With PBEsol in GPAW, the electron affinity of 12 films that contain gallium is calculated in turn to find one within 0.1 eV of 3.1 eV. Relaxation of the structures was done separately, with PBE.

For each candidate, the band gap is known from earlier calculations:

\begin{tabular}{lrrr}
\hline
candidate & crystal structure & film & band gap (eV) \\
\hline
AlGaSbP(11-20) & R3m & 8.3 Å & 0.9 \\
Ga2SbAs(11-20) & P3m1 & 10.6 Å & 0.7 \\
Ga2BiP(11-20) & R3m & 8.4 Å & 0.7 \\
Sc2Al5Ga3N10(11-20) & – & 8 Å, Sc at the surface & 2.3 \\
GaAuAsP(11-20) & R3m & 5.8 Å & 0.3 \\
AlGa2SbP2(100) & I-4m2 & 8.1 Å & 0.6 \\
GaIn2N3(100) & Cmc2\_1 & 15.6 Å & 0.4 \\
Ga3Sb2As(11-20) & P3m1 & 8.6 Å & 0.7 \\
GaInBiAs(11-20) & R3m & 4.5 Å & 1.1 \\
GaIn2Sb2As(010) & Cm & 6.7 Å & 0.4 \\
GaP(11-20) & wurtzite & 7.8 Å & 1.7 \\
ScGa3N4(10-10) & – & 11 Å, Sc at the surface & 1.4 \\
\hline
\end{tabular}

Earlier results for films that contain gallium show that those with a larger band gap mostly have lower values of electron affinity. This guides the choice.

For AlGaSbP(11-20), the first candidate, the electron affinity is 4.1 eV.

This is more than the target, which points toward a larger band gap. Sc2Al5Ga3N10(11-20), with 2.3 eV, gives 2.1 eV.

Linear estimate from the last two results: a band gap of about 1.6 eV. Next is GaP(11-20), nearest at 1.7 eV, giving 3.9 eV.

After three runs, the search ends without a match. The band gap sought lies between 1.7 eV and 2.3 eV, and none of the remaining candidates has a value there. The nearest was GaP(11-20)'s, at 3.9 eV.